## Selecting from crystals of two elements by longitudinal speed of sound

Which of the 10 crystals of two elements has a longitudinal speed of sound of 7.6 km/s, within 0.1 km/s? We calculate the longitudinal speed of sound of one candidate after another with r2SCAN in the unnamed code. The mean atomic mass is already known for every candidate and is listed below:

| candidate | mean atomic mass (u) |
|---|---|
| YSn3 (Cu3Au type) | 111.3 |
| Sc2O3 (Pnma) | 27.6 |
| Ni2Ir7 (P-31m) | 162.5 |
| BaS (rock salt) | 84.7 |
| LaN (rock salt) | 76.5 |
| Al3Ag (P4/mmm) | 47.2 |
| Ni2Rh7 (P-31m) | 93.1 |
| TaW7 (P-4m2) | 183.5 |
| LiAl (Fd-3m) | 17.0 |
| Ge5Sn3 (P-43m) | 89.9 |

For crystals of two elements, earlier results indicate that the mean atomic mass and the longitudinal speed of sound mostly move in opposite directions, with a higher mean atomic mass going with a lower longitudinal speed of sound. We let this guide the search.

Beginning with TaW7, we find a longitudinal speed of sound of 5.1 km/s. The result is too low, so we pick Ge5Sn3, which has a lower mean atomic mass of 89.9 u. Its calculation gives 4.5 km/s. With Ge5Sn3, the value moved away from the target instead of towards it, which shows that the mean atomic mass is not the only factor. We continue the search. Since the result is below the target, we turn to a crystal with a lower mean atomic mass, namely LiAl (17.0 u). It gives 7.7 km/s. This is the crystal we were looking for, so the search ends here after three runs.